This section determines, by calculation with PBEsol in the unnamed plane-wave code, the strain along [001] under uniaxial stress that gives In4CuAg (I422) a mean nearest-neighbour distance of 2.8183 Å to within 0.0010 Å. At settings other than 0, +1, +2 and +3 %, no runs could be done.

The first run, at 0 %, gives 2.8115 Å. It is known that stretching a crystal usually moves its atoms apart. With the current value too low, the search therefore moves to +2 %, where the result is 2.8249 Å. A straight line fitted through the two latest points meets the target near +1.0 %. The closest setting available, +1 %, yields 2.8184 Å. This lies within the tolerance, and the search ends after three runs.